Using PBEsol in SIESTA, we search for the biaxial strain in the (001) plane at which the volume per atom of CoNi3Si4 (Pmc2_1) equals 11.77 Å³ within 0.03 Å³. In this exercise, calculations are limited to -4.5, -3, -1.5 and 0 %.

Our first run is at −3 %. The result is 11.39 Å³. At this point the result is too low, and stretching a crystal usually gives it more volume. The search therefore continues with −1.5 %, which yields 11.58 Å³. From a straight line through the last two points, the target should lie near 0.0 %. The closest setting we can use is 0 %, and there the result is 11.76 Å³. We are within the tolerance now, so the search stops here after three runs.